The question was at which share of Na replaced by Li the density of Na6CdCl8 (Fm-3m) would be 2.47 g/cm³, with a tolerance of 0.01 g/cm³. It was answered by runs with PBE in GPAW. At no setting other than 0, 33.3, 66.7, 83.3 and 100 % was a run possible.

The run at 83.3 % came first and gave 2.52 g/cm³. The result exceeded the target, but one run alone did not indicate the direction. A second run at 33.3 % gave 2.43 g/cm³. From the last two runs, a linear estimate placed the target at roughly 56 %. The nearest setting available was 66.7 %, which gave 2.47 g/cm³. This was within the tolerance, and the search ended.